The lattice parameter b of NaCNO (R3m) is to be brought to 3.67 Å, within 0.01 Å, by choosing the share of Na replaced by Li. MACE-MPA-0 calculations in MACE are used. The possible settings are 0, 33.3, 66.7 and 100 %. Values between them were not calculated.

A first calculation at 33.3 % yields 3.59 Å. This falls short of the target. A second run is needed to find the direction. At 100 %, the value is 3.37 Å. The last two runs define a straight line. It meets the target at about 9 %. The next run is at 0 %, the nearest setting. The result is 3.67 Å. The result lies within the tolerance. No further runs were needed.